The volume per atom of MgZnNi (Imma) should come to 14.46 Å³, within 0.01 Å³. I searched for the strain along [100] under uniaxial stress that does this, using SevenNet-l3i5 in SevenNet. The calculations can only be done at -2.25, -1.5, -0.75 and 0 %, so those are the values to pick from.

The starting point was 0 %, which gave 14.59 Å³. We are too high at this point. It is known that stretching a crystal usually gives it more volume. That points to -0.75 %, which gives 14.55 Å³.

A linear estimate from the last two runs puts the target near -2.44 %. I used -2.25 %, the closest setting available. The result was 14.46 Å³. This lies within the tolerance of the target. The search took three runs.